A crystal with a surface energy of 0.40 J/m², to within 0.05 J/m², is to be found among 13 films that contain indium. Each candidate is calculated in turn with PBEsol in VASP. Values of the mean nearest-neighbour distance from earlier calculations are given below for all candidates.

```json
[
  {"candidate": "GaIn4As4P(010)", "crystal structure": "Imm2", "film": "4.2 Å", "mean nearest-neighbour distance (Å)": 2.52},
  {"candidate": "AlInAsP(010)", "crystal structure": "Pm", "film": "6.1 Å", "mean nearest-neighbour distance (Å)": 2.43},
  {"candidate": "Ga3In2As4P(11-20)", "crystal structure": "R3m", "film": "4.1 Å", "mean nearest-neighbour distance (Å)": 2.41},
  {"candidate": "AlIn2As2P(010)", "crystal structure": "Imm2", "film": "6.2 Å", "mean nearest-neighbour distance (Å)": 2.52},
  {"candidate": "In3As2N(100)", "crystal structure": "I-4m2", "film": "6.1 Å", "mean nearest-neighbour distance (Å)": 2.39},
  {"candidate": "Sc4InN5(010)", "crystal structure": "Immm", "film": "4.5 Å", "mean nearest-neighbour distance (Å)": 2.15},
  {"candidate": "Sc2InNi2(100)", "crystal structure": "P4/mbm", "film": "10.6 Å", "mean nearest-neighbour distance (Å)": 2.57},
  {"candidate": "Ga5InN6(10-10)", "crystal structure": "P31m", "film": "9.7 Å", "mean nearest-neighbour distance (Å)": 1.91},
  {"candidate": "LiInO2(11-20)", "crystal structure": "R-3m", "film": "4.8 Å", "mean nearest-neighbour distance (Å)": 2.01},
  {"candidate": "In5SbP4(11-20)", "crystal structure": "R3m", "film": "8.5 Å", "mean nearest-neighbour distance (Å)": 2.56},
  {"candidate": "AlIn2AsP2(010)", "crystal structure": "Cm", "film": "8.2 Å", "mean nearest-neighbour distance (Å)": 2.43},
  {"candidate": "InAs(110)", "crystal structure": "zinc blende", "film": "10.8 Å", "mean nearest-neighbour distance (Å)": 2.62},
  {"candidate": "InBi(10-10)", "crystal structure": "NiAs type", "film": "10.8 Å", "mean nearest-neighbour distance (Å)": 3.08}
]
```

The choice was guided by earlier results for films that contain indium, in which the surface energy is mostly lower where the mean nearest-neighbour distance is larger.

The calculation for the first candidate, In5SbP4(11-20), yields 0.54 J/m². Since the value is too high, a candidate with a larger mean nearest-neighbour distance is chosen. Sc2InNi2(100) (2.57 Å) gives 1.63 J/m². The result for Sc2InNi2(100) does not follow the rule of thumb and lies further from the target. Other factors besides the mean nearest-neighbour distance evidently play a part. The search continues. A crystal with a larger mean nearest-neighbour distance is required, as the last value is too high. InBi(10-10), whose mean nearest-neighbour distance is 3.08 Å, yields 0.39 J/m². The target 0.40 J/m² is thereby met, so this crystal was taken as the one looked for.